Using UPET with PET-MAD-S 1.6, we search for the biaxial strain in the (001) plane at which the density of Si4GeC3 (Pm) equals 3.79 g/cm³, allowing 0.01 g/cm³. Runs can be performed at -2, -1, 0, +1 and +2 %, but not at any intermediate setting.

We start at 0 %, which gives 3.68 g/cm³.

Because stretching a crystal usually lowers its density, a value that is too low points toward -2 %. That run gives 3.79 g/cm³.

This meets the target: at -2 %, the result is 3.79 g/cm³, after two runs.